The strain along a shortest lattice vector under uniaxial stress is varied until the band gap of WSeS (single layer) lies within 0.006 eV of 1.532 eV. The band gap is obtained with PBEsol in FLEUR. The geometries used here come from an earlier relaxation with PBE. Only the settings 0, +0.75, +1.5 and +2.25 % are available for calculation.

The first run, at 0 %, gives 1.651 eV. A value that is too high at the end of the range leaves only one direction open. This was the case for the first run. The next run used +1.5 %. The calculation gave 1.572 eV. A linear estimate from the last two runs places the target near +2.26 %. The run at +2.25 %, the nearest available setting, gives 1.533 eV. This is within the tolerance. The search is complete.